### The pressure at which NaI (rock salt) reaches a target minimum direct gap

At which pressure does the minimum direct gap of NaI (rock salt) come to 5.75 eV, within 0.01 eV? We determine this with G0W0@PBE in ABINIT 10.8.3. A relaxation with r2SCAN provides the crystal structures used here. The available settings are 0, 0.5, 1 and 1.5 GPa, and no others.

At 0 GPa, the first run yields 5.57 eV.

A first result below the target at the outermost setting leaves only one direction open. The search therefore turns to 0.5 GPa and finds 5.64 eV.

Drawing a straight line through the last two results, we expect the target at about 1.29 GPa. The nearest setting, 1.5 GPa, yields 5.75 eV.

With this value inside the tolerance, no further run is needed.